## Pressure needed for the target density of NbP (I4_1md)

At which pressure does the density of NbP (I4_1md) come to 6.77 g/cm³, within 0.01 g/cm³? We answer this with MACE-MPA-0 calculations in MACE. The available settings are limited to 0, 2.5, 5 and 7.5 GPa.

The first run, at 0 GPa, gives 6.62 g/cm³.

The value so far is too low. Since pressure raises the density, the next run used 2.5 GPa, which gave 6.70 g/cm³.

A straight line through the last two results meets the target at about 4.7 GPa, so we run at the nearest available setting, 5 GPa, and get 6.77 g/cm³.

That lies within tolerance of the target of 6.77 g/cm³. The search ends after three runs.